Calculations with PBEsol in Quantum ESPRESSO 7.5 are used to determine the share of Cl replaced by I at which the longitudinal speed of sound of NaCl (rock salt) equals 3.82 km/s, within 0.09 km/s. Runs can be performed at 0, 25, 50, 75 and 100 %, and at no other setting.

Starting at 75 %, the calculation returns 3.01 km/s.

The value is too low. One run does not indicate the direction, so a second run follows at 50 %, giving 3.33 km/s.

A straight line through the last two runs reaches the target at about 12 %. The nearest available setting is 0 %, which gives 4.58 km/s.

The linear estimate from the last two runs is about 30 %. The run is made at 25 %, the nearest available setting, and gives 3.80 km/s.

With 3.80 km/s at 25 %, the target of 3.82 km/s is met. In total, four runs were made.